I looked for the biaxial strain in its plane at which ZrTiTe4 (single layer) has a work function of 5.141 eV, allowing 0.005 eV either way, using LDA in PySCF. All structures had first been relaxed with PBEsol, and the calculations were made on those. Runs are possible only at the following settings: -1.2, 0, +1.2 and +2.4 %.

The starting point was 0 %, where the result was 5.110 eV. The result is too low, but a single run cannot indicate the direction. A second run at +2.4 % gave 5.176 eV. A linear estimate from the last two runs places the target at about +1.1 %. I ran the nearest available setting, +1.2 %, and obtained 5.143 eV. With this result the target is met within the tolerance, after three runs.